Using PBE+D3(BJ) in VASP 6.6.1, I looked for the strain along [1-100] under uniaxial stress at which the minimum direct gap of MoS2 (P6_3/mmc) equals 1.802 eV to within 0.009 eV. Only the following settings could be computed: -2, -1, 0, +1 and +2 %.

My first run, at 0 %, gives 1.707 eV.

The result is too low, and I do not yet know which way to turn. At +1 %, I get 1.664 eV.

A straight line through the last two runs reaches the target at about -2.2 %. The nearest setting available is -2 %, and it gives 1.798 eV.

That result lies within the tolerance, so three runs were all it took.